The question is which of 11 films with (100) faces has a work function of 4.41 eV, to within 0.04 eV. The work function is calculated for one candidate at a time with PBEsol in GPAW.

The mean nearest-neighbour distance of each candidate is known from earlier calculations:

| candidate | crystal structure | film | mean nearest-neighbour distance (Å) |
|---|---|---|---|
| WMoN2(100) | Imm2 | 7.1 Å | 2.1053 |
| ZrAg(100) | P4/nmm | 8.6 Å | 2.8584 |
| Al3Cu4(100) | C2/m | 4.2 Å | 2.4592 |
| Ta2W5Si5Ge3(100) | – | 8 Å, Ta at the surface | 2.5894 |
| WP(100) | Pnma | 11.4 Å | 2.4433 |
| MoSiGe(100) | I4mm | 4.9 Å | 2.5830 |
| CoNiCu(100) | Imm2 | 6.1 Å | 2.3764 |
| TaWMoSi6(100) | Fmm2 | 4.6 Å | 2.5307 |
| Al3InAs4(100) | I4/mmm | 5.4 Å | 2.5791 |
| Zr2TaGe2(100) | P4/mbm | 10.4 Å | 2.6626 |
| TaGa3(100) | I4/mmm | 9.5 Å | 2.6782 |

Among films with (100) faces, a larger mean nearest-neighbour distance has mostly gone with a smaller work function in earlier results. The search uses this as a guide. A first run on Zr2TaGe2(100) returns a work function of 3.88 eV. As the result is below the target, the next candidate should have a smaller mean nearest-neighbour distance. WP(100), at 2.4433 Å, comes out at 4.98 eV. On a straight line through the last two results, the target would lie at a mean nearest-neighbour distance of roughly 2.5569 Å. Among the remaining candidates Al3InAs4(100) comes closest, with 2.5791 Å. It gives 4.93 eV. Above target, hence a candidate with a larger mean nearest-neighbour distance: Ta2W5Si5Ge3(100), with 2.5894 Å, giving 4.44 eV. This crystal is the one sought, and the search ends.